We looked for the strain along [111] under uniaxial stress at which MgSe (rock salt) has a birefringence of -0.0038, to within 0.0010, using r2SCAN in the unnamed plane-wave code. Runs were only possible at -4.5, -3, -1.5 and 0 %.

At 0 %, the first calculation gave 0.0000. After the first run at the end of the range gave too high a value, the only settings left were on one side of it. We ran -1.5 % next. The result was -0.0069. Results for -1.5 % and 0 %, two neighbouring settings, enclosed the target of -0.0038. Both lay outside the tolerance, so the search stopped without a match. Of the two, -1.5 % was closer with -0.0069, and a linear estimate put the target at about -0.8 %.